At which biaxial strain in the (010) plane does the density of PtBrCl (Cc) come to 6.774 g/cm³, within 0.006 g/cm³? This is answered by rev-vdW-DF2 calculations carried out in VASP. Runs are restricted to 0, +0.5, +1 and +1.5 %, and no other settings can be used.

At +1.5 %, a value of 6.687 g/cm³ is obtained. It is known that stretching a crystal usually lowers its density. With the current value too low, +0.5 % was therefore chosen next, and 6.775 g/cm³ was obtained. Since the target is reached within the tolerance, the search is complete.